We search for the biaxial strain in its plane that brings the minimum direct gap of ZnCd2Cl6 (single layer) to 4.19 eV ± 0.01 eV. All runs use WC in SIESTA. Only the settings 0, +1.2, +2.4 and +3.6 % can be used.

The first run, at 0 %, gives 4.27 eV. The starting setting was at the edge of the range, and its value is too high. So the search can only move one way. Next is +1.2 %, with a result of 4.24 eV.

A straight line through the last two runs reaches the target at about +3.2 %. The nearest available setting is +3.6 %. It gives 4.14 eV. From a straight line through the last two points, the target lies at about +2.4 %. The run at +2.4 % gives 4.20 eV. The result meets the target of 4.19 eV within the tolerance. The search ends after four runs.